**Candidate search for a specified Debye temperature among crystals that contain nitrogen**

Calculations with SevenNet-l3i5 in SevenNet were run on one candidate at a time to find which of 10 crystals that contain nitrogen had a Debye temperature of 574 K, within 6 K. For each candidate, the mean atomic mass was known beforehand:

```
candidate          mean atomic mass (u)
HfVN2 (P-6m2)                      64.4
TiMo3N4 (P2/m)                     49.0
Ta3VCN3 (P3m1)                     81.0
TaAlN2 (P-3m1)                     59.0
ZrHf2NbN4 (I-4m2)                  74.6
Hf3Nb4C3N4 (Cm)                    71.4
Zr2Hf3N5 (Immm)                    78.8
Mn2CrGaN (P4/mmm)                  49.1
Al6PN5 (Cm)                        21.9
ZrMo3CN3 (P3m1)                    54.1
```

Among crystals that contain nitrogen, a higher mean atomic mass had mostly gone with a lower Debye temperature in earlier results, and the choice was guided by this.

Starting with Hf3Nb4C3N4, the result was 508 K. The value was too low. The search moved to a lower mean atomic mass with TaAlN2 (59.0 u), which gave 636 K. A straight line through the last two results put the target at a mean atomic mass of about 65.0 u. Of the remaining candidates, HfVN2 came nearest, with 64.4 u, and it gave 519 K. Outcome of the search: no match. Following the results and the rule used to choose candidates, the mean atomic mass of the wanted crystal was expected to lie between 59.0 u and 64.4 u. No untried candidate was in that window. The closest value, 519 K, came from HfVN2.